Which biaxial strain in the (0001) plane puts the band gap of Se (P3_121) at 0.45 eV, allowing 0.02 eV either way? Runs with LDA in FLEUR MaX-R8.1 provide the answer. The crystal structures were relaxed beforehand with PBE+D3(BJ). Runs were possible at a fixed set of values, namely -2, -1, 0, +1 and +2 %.

The search begins at −1 %, which gives 0.27 eV. The result lies below the target. A second run, at 0 %, is needed to find the direction. It yields 0.37 eV. By a linear estimate, the target lies near +0.8 %. The next run uses the closest setting, +1 %. It returns 0.45 eV. This meets the target closely enough, and the search ends.